Using MACE-MPA-0 in MACE, we calculate the formation energy of 16 crystals that contain magnesium one by one until a value of -0.392 eV/atom, within 0.090 eV/atom, is found. We begin from the mean nearest-neighbour distance of the candidates, taken from earlier calculations and given in the table that follows.

| candidate | mean nearest-neighbour distance (Å) |
|---|---|
| Mg2Zn2CdSe5 (R3m) | 2.544 |
| Mg2ZnCdSe4 (Pm) | 2.562 |
| Mg3Hf4SnO12 (Im-3) | 2.111 |
| Mg2SiO4 (P6_3mc) | 1.716 |
| Mg2BiSbN4 (I-4m2) | 2.280 |
| MgZn4CdO6 (P3) | 2.009 |
| MgZnCd2Se4 (I-4) | 2.562 |
| MgIn2SbP (P6_3mc) | 2.774 |
| MgZn6O7 (C2/m) | 2.151 |
| MgAlInO4 (Imma) | 1.995 |
| Mg3Zn5Te8 (Pm) | 2.713 |
| Mg2CdHg3O6 (C2/m) | 2.059 |
| MgZnCd2Se4 (Pm) | 2.577 |
| Mg2CdAs2 (P-4m2) | 2.742 |
| MgAlGaS4 (R3m) | 2.352 |
| MgHg4S5 (R3m) | 2.561 |

Among crystals that contain magnesium, a larger mean nearest-neighbour distance mostly goes with a higher formation energy, as earlier results show. This tells us which candidates to try first.

Starting with MgZn6O7, we obtain a formation energy of -1.634 eV/atom. The result lies below the target, and we therefore turn to a crystal with a larger mean nearest-neighbour distance: MgZnCd2Se4 (Pm), whose mean nearest-neighbour distance is 2.577 Å. It gives -0.799 eV/atom. We are below the target, so a crystal with a larger mean nearest-neighbour distance comes next. For Mg3Zn5Te8, with 2.713 Å, the value is -0.639 eV/atom. Since the value is too low, we choose MgIn2SbP, which has a larger mean nearest-neighbour distance of 2.774 Å. The calculation yields -0.173 eV/atom. This is too high, so the next candidate should have a smaller mean nearest-neighbour distance. We take Mg2CdAs2, with a mean nearest-neighbour distance of 2.742 Å, and obtain -0.367 eV/atom. Since the result falls within the tolerance, the search ends with this crystal.